The lattice parameter c of Ga3InSb3P (R3m) as a function of share of Sb replaced by Bi

The aim was to find the share of Sb replaced by Bi at which the lattice parameter c of Ga3InSb3P (R3m) came to 10.683 Å, within 0.010 Å. The runs used PET-OMAD-S in UPET 0.3.1. Only a fixed set of settings was available for the simulations: 0, 33.3, 66.7 and 100 %.

The initial run was made at 0 % and gave 10.495 Å.

An extreme setting opened the search and produced a value below the target. The next step therefore went the only way left, to 66.7 %, where the result was 10.680 Å.

This matched 10.683 Å closely enough, and the search was complete.